Screening films that contain hafnium for a target density of states near the Fermi level

Among 12 films that contain hafnium, one with a density of states near the Fermi level of 0.39 states/eV per atom, within 0.03 states/eV per atom, is sought. The density of states near the Fermi level is obtained with PBEsol in GPAW 26.7.0, one candidate per run. Earlier calculations provide the mean nearest-neighbour distance of all candidates. They are collected in the table below.

```
candidate	crystal structure	film	mean nearest-neighbour distance (Å)
ZrHf2WC4(010)	C2/m	6.4 Å	2.11
ScHfSi(11-20)	P6_3/mmc	9.3 Å	2.80
ZrHfC2(11-20)	R-3m	8.2 Å	2.24
HfTiSi4(010)	Amm2	7.2 Å	2.49
ScHf2C3(10-10)	P-3m1	11.3 Å	2.20
HfTaNbC3(010)	Imm2	6.7 Å	2.18
HfTi2Ta2Si2Ge2(001)	–	13 Å, Ti at the surface	2.63
HfSi(001)	Pnma	7.8 Å	2.54
HfN(001)	rock salt	9.0 Å	2.18
Hf3Ge2(100)	P4/mbm	3.6 Å	2.74
HfIr3(111)	–	9 Å, Hf at the surface	2.72
HfTiSi2Ge2(100)	C2	4.3 Å	2.50
```

To steer the search, the trend from earlier results for films that contain hafnium is used. Where the mean nearest-neighbour distance is larger, the density of states near the Fermi level is mostly higher as well.

For the first candidate, HfTi2Ta2Si2Ge2(001), the density of states near the Fermi level comes out as 0.97 states/eV per atom. Since the value is above the target, a crystal with a smaller mean nearest-neighbour distance is chosen next. This is ZrHfC2(11-20) (2.24 Å), which gives 0.40 states/eV per atom. The result matches the target of 0.39 states/eV per atom within the tolerance, so this crystal is the one sought.